At which share of Ti replaced by Sn does the mean nearest-neighbour distance of TiO2 (rutile) come to 1.962 Å, within 0.003 Å? Calculations with PET-MAD-S 1.6 in UPET 0.3.1 are used to answer this. Calculations are available only at the following settings: 0, 25, 50, 75 and 100 %.

Starting at 75 %, the result is 2.004 Å. That exceeds the target, but one point alone does not indicate which way to go. A second run at 25 % gives 1.962 Å. That is close enough to 1.962 Å, and no further runs are made. In total two runs were needed.